Finding the biaxial strain in the plane normal to [001] that gave C (diamond) a set volume per atom

Goal: a volume per atom of 5.96 Å³ (within 0.02 Å³) for C (diamond), to be reached by adjusting the biaxial strain in the plane normal to [001]. All runs used r2SCAN in the unnamed plane-wave code. Only the settings 0, +0.5, +1, +1.5, +2, +2.5 and +3 % were available for runs.

The first run, at 0 %, gave 5.64 Å³.

Since the value was too low and stretching a crystal usually gives it more volume, the setting was moved to +0.5 %. That run gave 5.69 Å³.

Fitting a straight line to the last two runs gave about +3.20 %. The closest setting on hand, +3 %, was run next and gave 5.95 Å³.

The search ended here, since the result was inside the tolerance. Total: three runs.